The search covers 13 sheets that contain phosphorus. The goal is an ionisation energy of 4.92 eV, within 0.05 eV. One by one, candidates get a PBE+D3(BJ) calculation in GPAW 26.7.0.

Earlier calculations give the mean nearest-neighbour distance of each candidate. The table lists them.

```
candidate	form	mean nearest-neighbour distance (Å)
AgSbP2Se6	2 layers	2.328
ScAgP2S6	2 layers	2.164
ZnPS3	2 layers	2.143
SiGe2P3	2 layers	2.319
SiGeP2	2 layers	2.306
In2PBr	single layer	2.664
ZnCdP2S6	2 layers	2.160
SiGe5P6	2 layers	2.338
InCuP2Se6	single layer	2.316
AsP	single layer	2.305
GeP	2 layers	2.360
Pd3P2S8	single layer	2.117
ZnPTe3	single layer	2.493
```

The choice follows a trend seen in earlier results for sheets that contain phosphorus. In these crystals, the ionisation energy mostly falls as the mean nearest-neighbour distance rises. A larger mean nearest-neighbour distance usually means a lower ionisation energy.

For AgSbP2Se6, the first candidate, the ionisation energy is 5.43 eV. The result is above the target. We turn to a crystal with a larger mean nearest-neighbour distance: ZnPTe3, at 2.493 Å. Its result is 4.80 eV. That falls short. Next is GeP, whose mean nearest-neighbour distance is smaller at 2.360 Å. The calculation yields 4.91 eV. That is close enough to 4.92 eV. The search among the crystals ends here.